Task: among 11 crystals of space group Cm, find one whose transverse speed of sound is 2.77 km/s, within 0.10 km/s. The transverse speed of sound comes from PET-MAD-S 1.6 calculations in UPET, done one at a time.

The mean atomic mass is already known for every candidate:

```json
[
  {"candidate": "Ga6Sb3As2P", "mean atomic mass (u)": 80.4},
  {"candidate": "In6Sb3As2P", "mean atomic mass (u)": 102.9},
  {"candidate": "Y3Sc3AlN7", "mean atomic mass (u)": 37.6},
  {"candidate": "Al2GaBSb4", "mean atomic mass (u)": 77.7},
  {"candidate": "Al4GaInN6", "mean atomic mass (u)": 31.4},
  {"candidate": "HfTi5CN5", "mean atomic mass (u)": 41.7},
  {"candidate": "Si2Ge2SnC", "mean atomic mass (u)": 55.4},
  {"candidate": "In5Ag4Sn3", "mean atomic mass (u)": 113.5},
  {"candidate": "Al6Sb3As2P", "mean atomic mass (u)": 59.0},
  {"candidate": "Cu2HgSiSeS3", "mean atomic mass (u)": 66.4},
  {"candidate": "Ga4SbAsP2", "mean atomic mass (u)": 67.2}
]
```

Earlier results for crystals of space group Cm show that those with a higher mean atomic mass mostly have a lower transverse speed of sound. This guides the choice of the next candidate. For a start, Y3Sc3AlN7 is taken. Its transverse speed of sound is 4.88 km/s. Too high. The search moves to a higher mean atomic mass and takes Ga6Sb3As2P (80.4 u). Its result is 2.60 km/s. A linear estimate through the last two points gives a mean atomic mass of about 77.2 u. The nearest candidate still untried is Al2GaBSb4, at 77.7 u, and it gives 2.73 km/s. This crystal is the one that was looked for, and the search ends after three runs.